**Finding the share of Zr replaced by Sn at which ZrO2 (P4_2/nmc) reaches a given band gap**

Our task is to locate the share of Zr replaced by Sn that brings the band gap of ZrO2 (P4_2/nmc) to 1.2 eV, within 0.2 eV, by means of MS-PBEl calculations in VASP. Runs may be carried out at 0, 25, 50, 75 and 100 %, and at no other settings.

A first calculation at 25 % gives a value of 4.0 eV. This value is too high. One run alone cannot show which way to go, so we next calculate at 0 %, with the result 4.5 eV. The result moved away from the target. A run on the opposite side, at 50 %, yields 3.4 eV. We have moved the right way but have not yet gone far enough. A run at 100 % gives 1.1 eV. The result therefore meets the target within the tolerance. In total, four runs were needed.